We sought the thickness of a film with (100) faces at which the mean nearest-neighbour distance of NiCu5 (C2/m) reaches 2.45 Å, within 0.01 Å, using MACE-MPA-0 calculations in MACE. Runs can be carried out only at 3.8, 7.5, 11.3 and 15 Å, with no intermediate settings.

Starting at 7.5 Å, we obtain 2.48 Å.
Being too high, this value called for a second run to establish the direction, and at 15 Å we find 2.51 Å.
The last step went in the wrong direction, so the next run was made on the other side, at 3.8 Å, giving 2.45 Å.
The result lies close enough to 2.45 Å to fall within the tolerance, and no further runs are needed.